**Point defects in crystals that contain germanium: search for a set maximum gap near the Fermi level**

This search looked for a crystal among 13 point defects in crystals that contain germanium whose maximum gap near the Fermi level came to 0.78 eV within 0.10 eV, calculating each candidate in turn with r2SCAN in the unnamed plane-wave code.

Values of the distance to the site's neighbours, taken from earlier calculations, were available for all candidates and are listed below.

| candidate | crystal structure | defect | mean distance to neighbours (Å) |
|---|---|---|---|
| Ge2BiSbTe5 | Cm | As-doped, cell of 36 atoms | 2.903 |
| ZnGeO3 | R3c | Si-doped, cell of 40 atoms | 1.827 |
| Si9Ge5 | R3m | Sb-doped, cell of 42 atoms | 2.593 |
| MgSc2GeO6 | P2_1/c | N-doped, cell of 40 atoms | 2.119 |
| Si4Ge5Sn | I-4m2 | Al-doped, cell of 30 atoms | 2.464 |
| Ge3N4 | P6_3/m | Se-doped, cell of 42 atoms | 1.986 |
| CdAg2GeTe4 | I-42m | Ga-doped, cell of 32 atoms | 2.634 |
| MgZnSiGeO6 | R3 | Sb-doped, cell of 40 atoms | 2.298 |
| SiGeO4 | C222_1 | P-doped, cell of 24 atoms | 2.240 |
| GeSe2 | I-42d | I-doped, cell of 48 atoms | 2.702 |
| Si4Ge | R-3m | Sb-doped, cell of 40 atoms | 2.569 |
| CuIrGeS4 | Imma | Al-doped, cell of 28 atoms | 2.398 |
| Mg2GeO4 | spinel | Cd-doped, cell of 56 atoms | 2.225 |

For point defects in crystals that contain germanium, earlier results showed that the maximum gap near the Fermi level was mostly smaller where the distance to the site's neighbours was larger. The search made use of this.

The first candidate was Sb-doped Si4Ge, with a maximum gap near the Fermi level of 0.50 eV. A result that low called for a smaller distance to the site's neighbours. The next candidate, Al-doped Si4Ge5Sn, with a distance to the site's neighbours of 2.464 Å, gave 0.36 eV. Al-doped Si4Ge5Sn did not follow the expected trend. Its result lay further from the target, showing that more than the distance to the site's neighbours mattered, and the search continued from there. A result that low called for a smaller distance to the site's neighbours. The next candidate, Al-doped CuIrGeS4, with a distance to the site's neighbours of 2.398 Å, gave 0.80 eV. This crystal met the tolerance, and the search stopped after three runs.